The aim of this search is to find which of 8 films with (001) faces that contain carbon has a density of states near the Fermi level of 0.26 states/eV per atom, within 0.02 states/eV per atom. The density of states near the Fermi level is calculated with PBEsol in VASP 6.6.1 for one candidate at a time.

The following table collects the mean nearest-neighbour distance of every candidate, taken from earlier calculations.

| candidate | crystal structure | film | mean nearest-neighbour distance (Å) |
|---|---|---|---|
| Zr2Hf3C5(001) | – | 12 Å, Zr at the surface | 2.2713 |
| HfTaC2(001) | – | 9 Å, Hf at the surface | 2.2015 |
| PaC2(001) | – | 9 Å, C at the surface | 1.6764 |
| Ti3CN2(001) | I4/mmm | 6.4 Å | 2.0672 |
| NbCrC2(001) | – | 9 Å, Cr at the surface | 2.0411 |
| Zr2TaC3(001) | I4/mmm | 6.9 Å | 2.2159 |
| Ta2Nb2Mo2C3(001) | C2/m | 7.0 Å | 2.1266 |
| ZrC(001) | rock salt | 18.7 Å | 2.2981 |

Earlier results suggest a useful rule for films with (001) faces that contain carbon: where the mean nearest-neighbour distance is larger, the density of states near the Fermi level is mostly lower. The search followed this rule in choosing candidates.

For Ta2Nb2Mo2C3(001), the first candidate, the density of states near the Fermi level is 0.82 states/eV per atom. With the result too high, ZrC(001) is chosen next for its larger mean nearest-neighbour distance of 2.2981 Å. It gives 0.12 states/eV per atom. A straight line through the last two results puts the target at a mean nearest-neighbour distance of about 2.2638 Å. Of the remaining candidates, Zr2Hf3C5(001) comes nearest, with 2.2713 Å, and it gives 0.16 states/eV per atom. This is too low, so a crystal with a smaller mean nearest-neighbour distance is tried next: HfTaC2(001), whose mean nearest-neighbour distance is 2.2015 Å. It gives 0.25 states/eV per atom. With this result the search is complete: this crystal is the one that was looked for, and it took four runs to find it.